Screening films that contain nickel for a target density of states near the Fermi level

Which of 13 films that contain nickel reaches a density of states near the Fermi level of 0.6 states/eV per atom, within 0.1 states/eV per atom? To answer this, I computed the density of states near the Fermi level of one candidate at a time with PBE in Quantum ESPRESSO.

Table 1 lists the mean nearest-neighbour distance of each candidate, taken from earlier calculations.

| candidate | crystal structure | film | mean nearest-neighbour distance (Å) |
|---|---|---|---|
| Ni2Pt(010) | P2_1/m | 6.7 Å | 2.467 |
| NiPtGe2(010) | Pmc2_1 | 6.1 Å | 2.418 |
| NiRu(11-20) | R-3m | 7.9 Å | 2.492 |
| CoNiAs2(11-20) | P-3m1 | 5.4 Å | 2.307 |
| Ni3AuPt(100) | – | 8 Å, Au at the surface | 2.549 |
| LaNiSi(110) | I4_1md | 4.4 Å | 2.420 |
| NiIrGe2(100) | Pmn2_1 | 7.3 Å | 2.399 |
| NiBi(10-10) | NiAs type | 3.6 Å | 2.652 |
| Ni3Pd(111) | Cu3Au type | 6.3 Å | 2.517 |
| VNi4Mo(100) | C2/m | 6.3 Å | 2.501 |
| FeNi(11-20) | R-3m | 7.5 Å | 2.431 |
| NiPd(100) | C2/m | 13.0 Å | 2.539 |
| CoNiCu(010) | Imm2 | 7.2 Å | 2.445 |

Earlier results for films that contain nickel show that those with a larger mean nearest-neighbour distance mostly have a higher density of states near the Fermi level. I used this trend to guide the choice of candidates.

The first candidate was Ni3Pd(111), for which I obtained a density of states near the Fermi level of 2.0 states/eV per atom. That is too high. Moving to a smaller mean nearest-neighbour distance, I calculated NiIrGe2(100), whose mean nearest-neighbour distance is 2.399 Å, and found 0.6 states/eV per atom. This agrees with 0.6 states/eV per atom within the tolerance, so no further candidates needed to be examined.